Which of these 9 films with (010) faces has an ionisation energy of 5.645 eV, within 0.060 eV? We find out by calculating one candidate after another with HSE06@PBE in GPAW. The crystal structures were relaxed beforehand with r2SCAN, a different method from the one used here.

The table lists the band gap of every candidate, taken from earlier calculations.

| candidate | crystal structure | film | band gap (eV) |
|---|---|---|---|
| Ge2TeSe(010) | Cm | 8.1 Å | 1.224 |
| Al4GaSb5(010) | Imm2 | 10.9 Å | 1.115 |
| Ta2O5(010) | Cmmm | 6.5 Å | 3.786 |
| MgCd2C3N6(010) | C2/m | 15.5 Å | 3.357 |
| ZnCdTe2(010) | Cm | 8.8 Å | 2.293 |
| Al2GaSb3(010) | Imm2 | 19.6 Å | 1.159 |
| Cd3SeS2(010) | Imm2 | 12.6 Å | 2.068 |
| Tl3AsSe2S(010) | Cm | 9.6 Å | 1.931 |
| MgZnO2(010) | Pmc2_1 | 22.4 Å | 3.449 |

The choice is guided by earlier results for films with (010) faces, in which a larger band gap mostly meant a higher ionisation energy.

The first run, for Ge2TeSe(010), gives 5.145 eV. Since that is too low, we pick a crystal with a larger band gap, namely Tl3AsSe2S(010) at 1.931 eV. It gives 5.082 eV. Tl3AsSe2S(010) moves us away from the target instead of toward it. The band gap alone does not settle it. We go on searching. Since that is too low, we pick a crystal with a larger band gap, namely MgCd2C3N6(010) at 3.357 eV. It gives 5.675 eV. That matches the target of 5.645 eV, so this crystal is the one, found after three runs.